# Searching among films that contain beryllium for a given minimum direct gap

The task: find which of 15 films that contain beryllium reaches a minimum direct gap of 5.2 eV, within 0.2 eV, calculating one candidate at a time with PBEsol in VASP. Earlier calculations give the mean nearest-neighbour distance of each candidate:

```
candidate          crystal structure                     film  mean nearest-neighbour distance (Å)
Mg4Be2Ge3(111)                     –  11 Å, Be at the surface                                 2.68
Zn2BeSeS2(11-20)                P3m1                    3.7 Å                                 2.15
Mg2Be4P3N(010)                    Cm                    3.5 Å                                 1.96
Mg2ZnBeO4(110)                     –   8 Å, Be at the surface                                 1.94
BeTe(110)                zinc blende                    9.9 Å                                 2.39
BeSiAs2(110)                   I-42d                    3.8 Å                                 2.23
BeO(11-20)                  wurtzite                    4.0 Å                                 1.56
ZnBeCdSe3(11-20)                P3m1                    7.9 Å                                 2.33
MgBeO2(11-20)                   P3m1                   10.5 Å                                 1.68
Be3HgSe2S2(11-20)                R3m                    3.6 Å                                 2.12
Mg2BeSi3N6(110)                    –  10 Å, Be at the surface                                 1.76
Be4CdSe5(100)                  I-4m2                    3.7 Å                                 2.17
BeF2(10-11)                   P6_222                   13.3 Å                                 1.52
MgBeHgS3(11-20)                 P3m1                    7.7 Å                                 2.24
Be4CdSe2S3(11-20)                R3m                    3.6 Å                                 2.08
```

In earlier results for films that contain beryllium, mean nearest-neighbour distance and minimum direct gap mostly move in opposite directions, a larger mean nearest-neighbour distance coming with lower values of minimum direct gap. The next candidate is chosen accordingly.

The first candidate is ZnBeCdSe3(11-20), with a minimum direct gap of 2.0 eV.

Too low. Moving to a smaller mean nearest-neighbour distance, the next candidate is BeO(11-20) (1.56 Å), which yields 5.3 eV.

The search therefore ends here with the crystal sought.